Search over pressure for a chosen lattice parameter b of NiCu2Pt (C2/m)

Goal: a lattice parameter b of 2.657 Å for NiCu2Pt (C2/m), within 0.001 Å, by adjusting the pressure. All runs use PBE in the unnamed code. In this workflow I am limited to the settings 0, 1.5, 3 and 4.5 GPa.

The first run, at 0 GPa, gives 2.675 Å.

The value so far is too high. Since pressure usually shortens the lattice parameters, I moved to 1.5 GPa, which gave 2.668 Å.

The straight line through the last two results crosses the target at about 3.9 GPa. At the nearest setting, 4.5 GPa, I get 2.657 Å.

That is within the tolerance, so the search stops here.